Here we have 12 crystals that contain indium. We want one whose volume per atom is 24.597 Å³, give or take 0.600 Å³. The runs use rVV10 in the unnamed code, one candidate at a time. For each candidate we already know the mean atomic mass:

```
candidate,mean atomic mass (u)
In3GeSbS7 (P3m1),64
InBN2 (Pmma),38
In2B4Sb3N3 (P3m1),57
InCuSe (Pma2),86
In2Se3 (Cmc2_1),93
In2B3As2N3 (R3m),45
In2Ge2S5 (P-3m1),59
AlGa4InN6 (Cmm2),42
ScInGe2Te5 (P3m1),105
ScInGe2S5 (P3m1),52
InAuS (Pma2),115
AlIn3Se4 (P1),86
```

For crystals that contain indium, earlier results link mean atomic mass and volume per atom. Where the mean atomic mass is higher, the volume per atom is mostly larger too. This helps us pick candidates.

The first candidate is ScInGe2Te5. Its volume per atom comes out as 30.306 Å³. This is too high. So we pick a crystal with a lower mean atomic mass: InCuSe, with 86 u. It gives 24.600 Å³. We have found a match. InCuSe gives 24.600 Å³.